The aim is to find the strain along [010] under uniaxial stress at which SiGe3O8 (C2) has an effective hole mass of 2.623 mₑ, to within 0.007 mₑ. Calculations use r2SCAN in GPAW 26.7.0. The available runs cover -2, -1, 0, +1 and +2 % and no other settings.

At 0 %, the first result is 2.646 mₑ. The first value is too high, and one point gives no direction. The run at +2 % returns 2.695 mₑ. From the last two runs, a linear estimate gives −0.9 %. At −1 %, the closest available setting, the result is 2.643 mₑ. A straight line through the last two runs reaches the target at about −2.2 %. The nearest available setting is −2 %, which gives 2.610 mₑ. The search ends without a match. Settings −2 % and −1 % are neighbours, and their results enclose 2.623 mₑ, yet both fall outside the tolerance. Closest is −2 % at 2.610 mₑ. Linear interpolation puts the target near −1.6 %.

Table of runs to date, in the order performed:

| strain (%) | hole mass (mₑ) |
|---|---|
| 0 | 2.646 |
| 2 | 2.695 |
| −1 | 2.643 |
| −2 | 2.610 |